**Locating a required electron affinity among films that contain tellurium**

Calculations with HISS in the unnamed code are used to find which of 10 films that contain tellurium has an electron affinity of 3.02 eV to within 0.04 eV, treating one candidate at a time. The underlying structures are those obtained from an earlier relaxation with HSE06.

The table below lists the band gap of each candidate, as obtained in earlier calculations.

```
candidate         crystal structure    film  band gap (eV)
ZnTe(11-20)                  P6_422  11.4 Å          1.425
Ga2GeTe(110)                  I-42d  16.8 Å          1.319
MgHgTe2(110)                  I-42d  13.7 Å          2.321
Ga2In2Te5S(010)                  Cm   8.3 Å          2.345
In2GeTe(110)                  I-42d   4.5 Å          1.959
Sc2TeS2(010)                   Immm  10.1 Å          2.513
Pb5Te3Se2(11-20)               R-3m   8.9 Å          1.609
Sn2Te5(100)                    C2/m  11.7 Å          1.527
Ag2GeTeS2(010)                 Imm2  11.9 Å          1.490
TeO2(100)                P2_12_12_1   4.3 Å          5.491
```

In earlier results for films that contain tellurium, the band gaps and electron affinities mostly move in opposite directions: a larger band gap goes with a smaller electron affinity. The search draws on this.

For ZnTe(11-20), the first candidate, the result is 4.09 eV. As the value is too high, a candidate with a larger band gap is selected, namely Sc2TeS2(010), with 2.513 eV. Its result is 3.75 eV. Because the result lies above the target, the choice falls on a crystal with a larger band gap, namely TeO2(100) (5.491 eV). The calculated value is 1.84 eV. No remaining candidate has a band gap in the range indicated by the search, from 2.513 eV to 5.491 eV, and the search is therefore closed. That range follows from the results so far together with the rule applied throughout. Of the crystals computed, Sc2TeS2(010) came closest, with 3.75 eV.